# The surface energy of films that contain lead and the choice of one crystal to match a target

The exercise asked which of 10 films that contain lead had a surface energy of 0.34 J/m², within 0.02 J/m². The surface energy was calculated with SevenNet-l3i5 in SevenNet, one candidate at a time. From earlier calculations, the mean nearest-neighbour distance was available for all candidates, as shown here.

```
candidate       crystal structure    film  mean nearest-neighbour distance (Å)
Pb2ClOF(110)                 Cmme   5.3 Å                                 2.34
TiSnPb2O6(100)               I4/m   8.5 Å                                 2.06
PbO2(110)                  rutile   7.1 Å                                 2.15
PbTe(110)               rock salt   9.1 Å                                 3.08
SnPbTeS(11-20)                R3m   6.5 Å                                 2.78
ZnPbPN(11-20)                P3m1   3.8 Å                                 2.09
SiPbC2(11-20)              P6_3mc   5.1 Å                                 1.85
PbBi(110)                  P4/mmm   4.9 Å                                 3.26
PbS(110)                rock salt  10.4 Å                                 2.87
Pb4SeS3(11-20)               R-3m   6.4 Å                                 2.79
```

Among films that contain lead, earlier results showed that the surface energy was mostly lower where the mean nearest-neighbour distance was larger. The search followed this trend.

We began with PbTe(110) and obtained 0.23 J/m². The last value fell short of the target, so SnPbTeS(11-20), with its smaller mean nearest-neighbour distance of 2.78 Å, was calculated next, giving 0.34 J/m². With the value inside the tolerance around the target of 0.34 J/m², this crystal was the answer, found after two runs.